## A crystal with a chosen Debye temperature among crystals that contain calcium

Among 14 crystals that contain calcium, we look for one with a Debye temperature of 471.59 K, within 20.00 K. Each candidate is calculated in turn with MACE-MPA-0 in MACE. Earlier calculations give the mean nearest-neighbour distance of each candidate:

```
candidate	mean nearest-neighbour distance (Å)
Ba4CaO5 (I4/m)	2.5917
Ca2SiO4 (P2_1/c)	1.8447
Ca4SnPbO8 (P2/m)	2.2208
CaCu2GeSe2S2 (C2)	2.3709
CaHfO3 (cubic perovskite)	2.2213
CaCoSO (Cmcm)	2.2030
BaCaZr2O6 (Pmm2)	2.1874
SrCa2PbO (P4/mmm)	2.6967
CaAg2O2 (C2/c)	2.1346
CaMgAl4O8 (F-43m)	1.9617
CaMgGe4O10 (P1)	1.8443
BaSrCa2Sb2O (I4mm)	2.8388
CaZn2SbAs (P3m1)	2.7170
Ca6SiCO2 (Fm-3m)	2.5324
```

The choice of candidate follows a pattern seen earlier for crystals that contain calcium. Where the mean nearest-neighbour distance is larger, the Debye temperature is mostly lower.

We begin with Ca4SnPbO8. Its Debye temperature comes out as 449.15 K.

Since the value falls short of the target, BaCaZr2O6 follows, with a smaller mean nearest-neighbour distance of 2.1874 Å. It yields 458.32 K.

The search stops here, since this crystal meets the requirement. It took two runs.